Using MACE-MPA-0 in MACE 0.3.16, we calculate the bulk modulus of 10 crystals that contain oxygen one at a time until one reaches 147.42 GPa, within 5.00 GPa. The following table gives the volume per atom of every candidate, as found in earlier calculations.

```
candidate           volume per atom (Å³)
CdCu3O4 (P3m1)                      12.8
In2PbO4 (Cc)                        19.5
CrIn2TeO8 (Cmmm)                    12.2
Sr2ZrSnO6 (Fm-3m)                   14.3
AlPO4 (I-4)                         16.4
ZnCd4O5 (I4/mmm)                    13.0
Li2CdGeO4 (Pmn2_1)                  12.3
LaZn3O4 (P-43m)                     14.9
Sc3PO7 (R3m)                        13.5
PbGeO3 (R32)                        13.3
```

Among crystals that contain oxygen, a larger volume per atom has mostly gone together with a lower bulk modulus in earlier results. This trend, which we apply only within crystals that contain oxygen, guides our choice.

The search starts with Sc3PO7, for which the result is 112.30 GPa. That is too low, so the next candidate should have a smaller volume per atom: CrIn2TeO8, with 12.2 Å³, which gives 150.72 GPa. This crystal satisfies the target of 147.42 GPa, which ends the search.